## A crystal with the chosen density among crystals that contain nitrogen

Of 13 crystals that contain nitrogen, I want the one whose density is 3.08 g/cm³, within 0.30 g/cm³. Calculations with PET-MAD-S 1.6 in UPET are done for one candidate at a time.

The candidates and their known mean atomic masses are:

| candidate | structure | mean atomic mass (u) |
|---|---|---|
| Al2GaBN4 | P3m1 | 23.82 |
| TiAlN2 | R3m | 25.72 |
| TiNb2CN2 | I4/mmm | 45.62 |
| Si3GeSn2N8 | R3m | 36.17 |
| Hf2CN | P-6m2 | 95.75 |
| Al2AsN | Cm | 35.72 |
| NbN | zinc blende | 53.46 |
| ScAl2Ga3N6 | P31m | 32.68 |
| AlN | wurtzite | 20.49 |
| Ti4CN3 | Pmmm | 30.69 |
| WMo2N3 | P-3m1 | 69.63 |
| NbVN2 | P-6m2 | 42.97 |
| HfMo4CN4 | Imm2 | 63.03 |

Earlier results for crystals that contain nitrogen show that those with a higher mean atomic mass mostly have a higher density. This guides the choice of the next candidate.

The first candidate is ScAl2Ga3N6, and its density comes out as 4.73 g/cm³. That is too high, so the next candidate should have a lower mean atomic mass: Al2GaBN4, with 23.82 u. It gives 4.14 g/cm³. Too high, so I pick AlN, whose mean atomic mass is lower at 20.49 u. Its result is 3.27 g/cm³. The search is complete after three runs, since this crystal is the one that was looked for.